For CaI2 (Pnnm), the thickness of a film with (001) faces is to be found at which the electron affinity equals 2.512 eV to within 0.001 eV. The question is answered by calculations with PBEsol, using VASP. No settings other than 6.8, 9.1, 11.4 and 13.7 Å were considered in the calculations.

The first run, at 11.4 Å, gives 2.510 eV. As the value is too low and a single run gives no direction, a further run at 6.8 Å is required. It gives 2.400 eV. The last step moved away from the target. A run at 13.7 Å, on the other side, gives 2.513 eV. The deviation from the target is within the tolerance. The search was therefore closed.

For reference, all runs are collected below in the order in which they were performed.

```
thickness (Å)  electron affinity (eV)
11.4                            2.510
6.8                             2.400
13.7                            2.513
```